The goal is a density of 3.16 g/cm³, within 0.10 g/cm³, among 9 crystals that contain magnesium. We calculate candidates one by one with PBE+D3(BJ) in VASP 6.6.1. The table lists the mean atomic mass of each candidate, which is already known.

| candidate | structure | mean atomic mass (u) |
|---|---|---|
| KMgH3 | cubic perovskite | 13.3 |
| Mg2PbN2 | P-3m1 | 56.8 |
| Mg3CdO4 | P-43m | 31.2 |
| Mg2AsBr | P3m1 | 50.9 |
| MgSnP2 | R3m | 51.2 |
| CaMgCd2Cl8 | P2/m | 47.7 |
| MgCuS2 | P-6m2 | 38.0 |
| Mg2BiSbN4 | I-4m2 | 54.4 |
| MgTe | zinc blende | 76.0 |

Earlier results for crystals that contain magnesium show that those with a higher mean atomic mass mostly have a higher density. We use this to guide the choice.

For MgSnP2, the first candidate, we get 3.44 g/cm³. The result is too high. Next comes Mg2AsBr, whose mean atomic mass is lower at 50.9 u, and it yields 3.26 g/cm³. This is the crystal we look for, and no further candidates are needed.